Which of 10 crystals that contain tin reaches a minimum direct gap of 1.00 eV, within 0.08 eV? WC calculations in GPAW 26.7.0 test one candidate at a time. The structures were relaxed beforehand with PBEsol, a different method.

Known mean atomic mass of the candidates:

| candidate | mean atomic mass (u) |
|---|---|
| Hf3SnS8 (I-42m) | 76 |
| GeSnO4 (Pmn2_1) | 43 |
| MgSnO3 (R-3) | 38 |
| Zn2Sn2SeS3 (P3m1) | 68 |
| SiGeSn2O8 (C2) | 39 |
| ZnGe2SnN4 (Cm) | 48 |
| Ca2TiSnO6 (P4mm) | 34 |
| Si2Ge3SnN8 (Pm) | 36 |
| LiInSn2O6 (Pmm2) | 46 |
| GeSnO4 (Cmmm) | 43 |

Among crystals that contain tin, those whose mean atomic mass is higher have mostly shown a smaller minimum direct gap in earlier results. The search uses this as a guide.

The search starts with Si2Ge3SnN8, which gives 2.20 eV. To come down, the next choice is ZnGe2SnN4, whose mean atomic mass of 48 u is higher. It gives 0.79 eV. From the last two results, a straight line points to a mean atomic mass near 46 u. LiInSn2O6 is nearest among those left, with 46 u, and gives 0.98 eV. This crystal fits the target, so the search stops here.